In this example, the question is which of 14 crystals of three elements has a Fermi velocity of 3.3 ×10⁵ m/s, within 0.2 ×10⁵ m/s. We calculate the Fermi velocity for one candidate at a time, using PBE in CP2K 2026.2. The structures used here were relaxed beforehand with a different method, r2SCAN. As a starting point, the known mean atomic mass of every candidate is listed in the table below.

\begin{tabular}{lrr}
\hline
candidate & structure & mean atomic mass (u) \\
\hline
HfTaSi2 & R-3m & 103.90 \\
TiTaNb2 & Heusler & 103.66 \\
Al2CuIr & P4/mmm & 77.43 \\
ZrTaB2 & P4/mmm & 73.45 \\
TiTaMo2 & Heusler & 105.18 \\
VMoC2 & R3m & 42.73 \\
TiTaC & R3m & 80.28 \\
HfGa2Ag & P4/mmm & 106.45 \\
HfNbSi2 & R-3m & 81.89 \\
TaNbC2 & P-6m2 & 74.47 \\
TiNbC & R3m & 50.93 \\
TiMoC & R3m & 51.94 \\
TiVC & R3m & 36.94 \\
WGeC2 & P-4m2 & 70.12 \\
\hline
\end{tabular}

Among crystals of three elements, those with a higher mean atomic mass have mostly shown a higher Fermi velocity in earlier results. That rule guides the choice here.

As a first try, WGeC2 gives 5.5 ×10⁵ m/s. That is too high, so next is a crystal with a lower mean atomic mass: TiVC, at 36.94 u. It gives 2.7 ×10⁵ m/s. Using a straight line through the two latest results, the estimate is a mean atomic mass of about 44.05 u. Of the candidates left, VMoC2 (42.73 u) is closest, and its result is 3.4 ×10⁵ m/s. This is the crystal we were looking for, so the search is finished.